At what biaxial strain in the (001) plane does the volume per atom of PbF4 (I4/mmm) reach 15.49 Å³, to within 0.02 Å³? We answer this with calculations using PET-OMat-S+D3(BJ) in UPET 0.3.1. Calculations are possible at 0, +0.5, +1 and +1.5 %, but not at any setting in between.

The first run, at 0 %, gives 15.35 Å³.

Our value is too low. It is known that stretching a crystal usually gives it more volume, so the search continues with +0.5 %. This gives 15.48 Å³. The target of 15.49 Å³ is met within the tolerance, and the search ends here.